# Volume per atom of AlSb (zinc blende) as a function of biaxial strain in the (001) plane

For AlSb (zinc blende), the question is which biaxial strain in the (001) plane gives a volume per atom of 28.26 Å³ within 0.05 Å³. Each run is a SevenNet-l3i5+D3(BJ) calculation in SevenNet 0.13.0. The entries for this crystal cover -4.5, -3, -1.5 and 0 % and no other settings.

At 0 %, the starting point, the result is 29.21 Å³. The current result is too high, and stretching a crystal usually gives it more volume. The search therefore moves to −1.5 %. This gives 28.93 Å³. By linear estimate from the last two runs, the target lies near −5.1 %. The run at −4.5 %, the closest setting available, gives 28.28 Å³. With this run the target of 28.26 Å³ is reached within the tolerance, after three runs in all.